A chosen minimum direct gap sought among crystals that contain indium

It was to be found which of 9 crystals that contain indium reaches a minimum direct gap of 2.4 eV, within 0.1 eV. For this, the candidates were calculated one at a time with PBEsol, using the unnamed plane-wave code. The mean atomic mass is already known for every candidate and is listed below:

```
candidate,mean atomic mass (u)
Al3InAs4 (Cm),62
Sc4InN5 (I4/m),36
ScIn2BN4 (Cm),43
Al3InO6 (R-3),29
Sc2GaInSiO8 (Cm),33
Al5InSb6 (P31m),82
InCu2BSe4 (I-4),71
CaGaInTe4 (I-4),105
InPS4 (I-4),46
```

The candidates were chosen with the help of earlier results for crystals that contain indium, in which a higher mean atomic mass mostly goes together with a smaller minimum direct gap. The first calculation was done for Al5InSb6 and gave a minimum direct gap of 0.8 eV. To bring the result up, InPS4 was taken next, as its mean atomic mass of 46 u is lower. It gave 2.4 eV. This crystal is therefore the one that was looked for, and the search was ended there.